Among 16 crystals of three elements, we look for one with a shear modulus of 252.63 GPa, within 6.00 GPa. The shear modulus is calculated for one candidate at a time with PBEsol in VASP 6.6.1.

For each of the candidates, the volume per atom is known from previous calculations:

\begin{tabular}{lrr}
\hline
candidate & structure & volume per atom (Å³) \\
\hline
SrYPb6 & Fm-3m & 28.8 \\
KPbBr3 & cubic perovskite & 40.3 \\
Al3InAs4 & P-43m & 24.1 \\
HfCo2Si2 & I4/mmm & 13.0 \\
Cs2ZrBr6 & Fm-3m & 35.0 \\
CaCd2As2 & P-3m1 & 23.5 \\
Y3GaO6 & R3 & 12.9 \\
TaNbSe8 & P422 & 22.1 \\
Sc4AlN5 & C2/m & 10.7 \\
YPt3B & R-3m & 15.7 \\
Rb4ICl3 & Pm-3m & 39.2 \\
Ga5InP6 & Pmm2 & 20.9 \\
BaSrF4 & R-3m & 17.6 \\
CrMoN2 & P-3m1 & 8.9 \\
AlGa2Sb3 & P3m1 & 28.8 \\
BiVO4 & I4\_1/a & 12.6 \\
\hline
\end{tabular}

In earlier results for crystals of three elements, the volume per atom and the shear modulus have mostly moved in opposite directions, so that a larger volume per atom meant a lower shear modulus. The search follows this trend.

We start with YPt3B. Its shear modulus is 43.94 GPa.

This is too low, so the next candidate should have a smaller volume per atom: CrMoN2, with 8.9 Å³. It gives 251.18 GPa.

CrMoN2 meets the target with 251.18 GPa, after two runs.